Goal: among 13 crystals that contain gallium, find one with a minimum direct gap of 5.17 eV (tolerance 0.20 eV). Each candidate is calculated separately in the unnamed code at the r2SCAN level.

Known volume per atom values for the candidates, from earlier calculations:

```
candidate           volume per atom (Å³)
Al2Ga2AsP3 (Cm)                     21.0
GaAgSe2 (P3m1)                      21.9
AlGaO3 (R32)                         9.1
GaInSiGeO7 (P1)                     11.4
Sc3GaO6 (R3)                        11.1
LiGa2CuTe4 (I-42m)                  28.3
AlGaP2S8 (C2)                       22.7
Ga4P3N (P-4m2)                      17.7
Sc3GaN4 (I4/mmm)                    11.0
Mg2VGaP4 (I-4)                      22.0
Ba2TaGaO6 (P4/mmm)                  13.3
ScAlGa4N6 (Cm)                      11.7
LuYGa2O6 (Imm2)                     10.9
```

Among crystals that contain gallium, a larger volume per atom mostly goes with a smaller minimum direct gap, according to earlier results. The choice follows this.

Starting with GaInSiGeO7, the minimum direct gap comes out at 3.60 eV. To bring the value up, LuYGa2O6 is chosen (volume per atom 10.9 Å³, smaller). Result: 4.63 eV. The result lies below the target. The next candidate therefore has a smaller volume per atom: AlGaO3, at 9.1 Å³, which gives 5.10 eV. It meets the target of 5.17 eV. This is the crystal sought.